### Matching a required formation energy within crystals that contain lithium

This section searches 16 crystals that contain lithium for a formation energy of −0.351 eV/atom, with a tolerance of 0.060 eV/atom. Each candidate is calculated in turn with LDA using GPAW 26.7.0.

The mean nearest-neighbour distance of the candidates, as obtained in earlier calculations, is summarised in the following table.

| candidate | structure | mean nearest-neighbour distance (Å) |
|---|---|---|
| LiGa2AgSe4 | I-4 | 2.435 |
| LiGaBr4 | Cmmm | 2.511 |
| LiWO3 | cubic perovskite | 2.069 |
| LiZn | CsCl type | 2.581 |
| LiZn | Fd-3m | 2.575 |
| Li2Zn4PdPt | R-3m | 2.557 |
| LiHg | CsCl type | 2.782 |
| Li2AlPd | F-43m | 2.587 |
| LiGa2Ir | Heusler | 2.586 |
| Li2HF | C2/m | 1.970 |
| Li2GaPd | F-43m | 2.575 |
| LiMgPtSn | F-43m | 2.750 |
| LiMgAgSn | F-43m | 2.837 |
| Li2AgPb | F-43m | 2.828 |
| LiFeS2 | P-3m1 | 2.315 |
| LiBeAs | P4/nmm | 2.398 |

Among crystals that contain lithium, a larger mean nearest-neighbour distance mostly goes with a higher formation energy, according to earlier results. The search makes use of this.

Starting with LiGaBr4, the formation energy is found to be −1.274 eV/atom. This result is too low, so the next candidate has a larger mean nearest-neighbour distance: LiMgAgSn, with 2.837 Å. It gives −0.318 eV/atom. With this result the search for a crystal matching −0.351 eV/atom is complete.